### Screening crystals that contain titanium by volume per atom

The target is a volume per atom of 17.714 Å³, within 0.300 Å³, and the candidates are 12 crystals that contain titanium. Calculations with SevenNet-l3i5 in SevenNet 0.13.0 are run for one of them at a time.

The following table shows the mean atomic mass, which is known for every candidate.

```
candidate     structure  mean atomic mass (u)
HfTiW2Mo2          Imm2                130.99
TiVO3               R3c                 29.36
Y2TiCoO6          Fm-3m                 38.06
Ti3TaSi4           Pmmm                 54.61
Sr2ZrTiO6          Pmm2                 41.03
SrLa2TiO6           R32                 50.93
TiRh7             Fm-3m                 96.03
SrCaTi2O6         I-42m                 31.94
Ti4Cr2AlSn         R-3m                 55.14
ZrTi2Cr2N5          R3m                 36.10
Ti2Al5Cu2Rh5       P4mm                 62.31
HfTiMo2            P2/m                104.56
```

Earlier results for crystals that contain titanium show that those with a higher mean atomic mass mostly have a larger volume per atom, and this guides the choice.

Our first choice is Ti3TaSi4. The result is 15.124 Å³. Too low. The next candidate, TiRh7, has a higher mean atomic mass of 96.03 u and gives 14.285 Å³. TiRh7 did not behave as the rule of thumb predicts, since its result moved away from the target. So the mean atomic mass is not everything, and we continue. We are below the target, so we move to a higher mean atomic mass and take HfTiW2Mo2 (130.99 u). The result is 17.862 Å³. So this is the crystal in question, and no further candidates need to be checked.